Among 13 crystals of space group Amm2 that contain carbon, a crystal is sought whose Young's modulus lies within 10.0 GPa of 343.0 GPa. The Young's modulus is obtained candidate by candidate from PET-OMAD-S calculations in UPET 0.3.1. The candidates and their formation energies, as known from earlier calculations, are summarised below.

\begin{tabular}{lr}
\hline
candidate & formation energy (eV/atom) \\
\hline
ZrSi3C4 & -0.0118 \\
Mo6BC3 & 0.0128 \\
TaNb4CN4 & -1.1569 \\
Ti2NbCN2 & -1.4560 \\
Ta2NbCN2 & -0.9864 \\
Si15C & 0.0755 \\
Nb6BC3 & -0.3923 \\
BaBC7 & -0.1731 \\
Ta2WCN2 & -0.8184 \\
Ta5NbC3N3 & -0.7955 \\
V3B2C & -0.3729 \\
TiSi3C4 & -0.1239 \\
HfTi3CN & -1.0741 \\
\hline
\end{tabular}

For crystals of space group Amm2 that contain carbon, a higher formation energy has mostly been accompanied by a lower Young's modulus in earlier results. This relation is used to direct the search.

The first candidate is Ta2NbCN2, whose Young's modulus comes out as 409.3 GPa.

As the value is too high, the search moved to a higher formation energy, taking Ta2WCN2 (−0.8184 eV/atom). The outcome was 458.6 GPa.

Contrary to the guiding tendency, Ta2WCN2 led away from the target, which suggests that factors other than formation energy play a part. Further candidates are examined below. Because the result is too high, a candidate with a higher formation energy followed, namely BaBC7 with −0.1731 eV/atom. The calculated value is 203.7 GPa.

The last two results, taken on a straight line, point to a formation energy of approximately −0.5257 eV/atom. This is best matched among the remaining crystals by Nb6BC3, with −0.3923 eV/atom. The result was 356.8 GPa.

A straight line through the last two results places the target at a formation energy of about −0.3725 eV/atom. Of the remaining candidates, V3B2C comes nearest, at −0.3729 eV/atom, and it gave 341.2 GPa.

This crystal is therefore the one sought, and the search is concluded after five runs.